We calculate the density of states near the Fermi level of 14 crystals that contain copper one by one with PBE+D3(BJ) in CP2K until one reaches 0.270 states/eV per atom within 0.010 states/eV per atom. Previous calculations already determine the volume per atom for every candidate, which the table summarises.

```
candidate	structure	volume per atom (Å³)
CuSn4	Ccce	24.0
Al2CuS4	R3m	18.4
CuAgAu2Sn2	Immm	19.2
LiCu2	P6/mmm	12.1
CuAuSn8	C222	24.9
LaZnCu	Imm2	20.5
Al2Cu	Immm	14.1
Al5Cu4Ag	C2/m	14.4
CuSn	NiAs type	19.0
InCu2Ag	Pm	15.3
CuTe	rock salt	20.3
InCuO2	P3m1	14.1
AlCuPbAs2	Pmmm	25.7
CuAu	P4/mmm	14.4
```

The choice follows a trend from earlier results for crystals that contain copper: where the volume per atom is larger, the density of states near the Fermi level is mostly higher as well.

Our first calculation, for Al2Cu, gives a density of states near the Fermi level of 0.348 states/eV per atom. To bring the result down, we take a crystal with a smaller volume per atom, namely LiCu2 at 12.1 Å³. Its result is 0.277 states/eV per atom. The result matches the target within the tolerance, which identifies this crystal as the one sought.